Our aim was to identify, among 11 crystals that contain niobium, a crystal with a density of 5.583 g/cm³ to within 0.200 g/cm³. Each candidate's density was calculated in turn with optB88-vdW in VASP.

The following table lists the candidates together with their mean atomic mass, known in advance.

```
candidate     structure  mean atomic mass (u)
NbSi2            P6_222                    50
Nb3In            P4/mmm                    98
NbAlRu2         Heusler                    81
Sc2TaNbO8            P2                    41
Ba2TiNbO6        P4/mmm                    51
NbAl2W5           P-4m2                   133
KLiNb2O6             R3                    33
Nb4CoP           P4/mcc                    77
NbGe2            I4/mmm                    79
Hf3Ti2NbN6         Amm2                    67
NbZn2       cubic Laves                    75
```

Among crystals that contain niobium, a higher mean atomic mass has generally gone together with a higher density in earlier results, so the search was steered accordingly.

1. Our starting point was Hf3Ti2NbN6, for which the calculation gave 10.161 g/cm³.
2. This is too high, so we turned next to a crystal with a lower mean atomic mass, namely KLiNb2O6, whose mean atomic mass is 33 u. It gave 4.272 g/cm³.
3. A linear estimate from the latest two points places the target at a mean atomic mass of about 41 u, and Sc2TaNbO8, whose mean atomic mass of 41 u is closest among those left, gave 5.766 g/cm³.

This is the crystal that was sought, so the search ended here after three runs.